### Determination of the share of Pt replaced by Ag at which MnFePt6 (P4/mmm) attains a given lattice parameter a

The lattice parameter a of MnFePt6 (P4/mmm) is to be brought to 3.8891 Å, with a tolerance of 0.0010 Å, by varying the share of Pt replaced by Ag. All values are obtained from PBEsol calculations in VASP. The settings at which a calculation may be performed are restricted to 0, 4.17, 8.33 and 16.67 %.

A starting value of 3.8824 Å is obtained at 8.33 %.

A value below the target is obtained, and a second point is needed to see the trend. At 16.67 %, the result is 3.8888 Å. The required value, 3.8891 Å, is reproduced within the tolerance, and the search is concluded.